The task is to find the number of layers at which GaS (R3m) has a band gap of 2.1 eV, within 0.1 eV. The calculations use PBE+D3(BJ) in GPAW. Results can be obtained at 1, 2, 3 and 4 layers only.

At 3 layers, the first calculation gives 1.8 eV. The value is below the target. With one point the direction is unknown. A second run at 2 layers gives 2.1 eV. This is within the tolerance. The search ends.